Searching crystals of four elements for a chosen band gap

We're looking among 11 crystals of four elements for one with a band gap of 1.031 eV, give or take 0.100 eV. Each candidate is calculated with LDA in SIESTA, one after the other. The structures weren't relaxed again. They had been relaxed with PBEsol before. The table gives the mean atomic mass for each candidate, which we have already.

```
candidate	structure	mean atomic mass (u)
Sc2Al2InN5	Immm	32.9
ScZnAlO4	R3m	28.8
GaCu2Si2B	P-6m2	44.0
ScGa2In3N6	Cm	51.1
Al3Ga2Sb2As3	R3m	68.9
Ca2ZrGeO6	Amm2	34.0
ZrVSnC	P3m1	68.2
HfSiSn2O8	Cmm2	47.7
Mn2CoNi4Pt	Pmm2	74.8
Ca2MnZnO6	P4/mmm	29.6
Na2Cd3Se2S2	Cmm2	67.3
```

The choice is guided by earlier results for crystals of four elements, in which a higher mean atomic mass mostly came with a smaller band gap. First we calculate Mn2CoNi4Pt. The result is 0.000 eV. The value is below the target, so we move to ScGa2In3N6, with its lower mean atomic mass of 51.1 u. It gives 0.948 eV. This result falls within the tolerance, which makes this crystal the one being looked for.